To find which of 11 yttrium-doped crystals has a change in volume per atom of 1.87 % within 0.30 %, I calculated the change in volume per atom for one candidate at a time with SevenNet-0+D3(BJ) in SevenNet 0.13.0.

The distance to the site's neighbours of every candidate is available from previous calculations, listed below.

| candidate | crystal structure | defect | mean distance to neighbours (Å) |
|---|---|---|---|
| SrC2 | I4/mmm | Y-doped, cell of 24 atoms | 2.7204 |
| Hf3N4 | I-43d | Y-doped, cell of 28 atoms | 2.4031 |
| NaScSe2O6 | Pnma | Y-doped, cell of 40 atoms | 2.2540 |
| Ba2H3NO6 | P-62m | Y-doped, cell of 24 atoms | 2.6065 |
| Sc2TaNbO8 | P2 | Y-doped, cell of 24 atoms | 2.2530 |
| MgZnO2 | P3m1 | Y-doped, cell of 36 atoms | 2.1872 |
| MgVO2 | C2/m | Y-doped, cell of 32 atoms | 2.2453 |
| Zr2HfTiO8 | P-42m | Y-doped, cell of 24 atoms | 2.3368 |
| Zr3HfO8 | Pmm2 | Y-doped, cell of 48 atoms | 2.2742 |
| MgZn2O3 | I-4m2 | Y-doped, cell of 30 atoms | 2.1627 |
| BaSr7Ti8O24 | Pm-3m | Y-doped, cell of 40 atoms | 2.6761 |

Earlier results for yttrium-doped crystals show that those with a larger distance to the site's neighbours mostly have a smaller change in volume per atom. That is a useful guide when choosing the next candidate.

Starting with Y-doped MgZnO2, the result is 3.43 %.

To bring the value down, the next candidate needs a larger distance to the site's neighbours. That is Y-doped NaScSe2O6, with 2.2540 Å, which gives 2.64 %.

Fitting a straight line to the last two results gives a distance to the site's neighbours of about 2.3191 Å. The remaining candidate closest to that is Y-doped Zr2HfTiO8 (2.3368 Å), and it comes out at 2.91 %.

Contrary to the rule of thumb, Y-doped Zr2HfTiO8 ends up further from the target, so other things besides the distance to the site's neighbours matter. We are above the target, so I chose Y-doped Hf3N4, which has a larger distance to the site's neighbours (2.4031 Å). The calculation gives 1.87 %.

So this crystal is the one, found after four runs.